### A hunt through crystals of space group Ima2 for a target mean nearest-neighbour distance

Which of 10 crystals of space group Ima2 has a mean nearest-neighbour distance of 1.7480 Å, within 0.0400 Å? To find out, we calculate the mean nearest-neighbour distance with MACE-MPA-0 in MACE 0.3.16, one candidate at a time.

To guide the search, the mean atomic mass of each candidate is listed below:

\begin{tabular}{lr}
\hline
candidate & mean atomic mass (u) \\
\hline
GaAlSb2 & 85 \\
GePbB2C & 63 \\
Ca2In2O5 & 43 \\
SnSiO4 & 35 \\
CoNiB & 43 \\
GaAlP2 & 40 \\
Ga2AsP & 61 \\
NbAg3Te3Se & 110 \\
MgSnAs2 & 73 \\
TiSiO4 & 23 \\
\hline
\end{tabular}

Previous results give us a rule of thumb for crystals of space group Ima2. When their mean atomic mass is higher, their mean nearest-neighbour distance is mostly larger too, and this guides the choice.

The first candidate is GaAlP2, with a mean nearest-neighbour distance of 2.3794 Å. The value lies above the target. A crystal with a lower mean atomic mass should help, so TiSiO4 (23 u) is next, giving 1.6903 Å. Since the value falls short, we look for a higher mean atomic mass and choose SnSiO4, with 35 u. Its result is 1.7337 Å. That settles it: this crystal is the one we were after.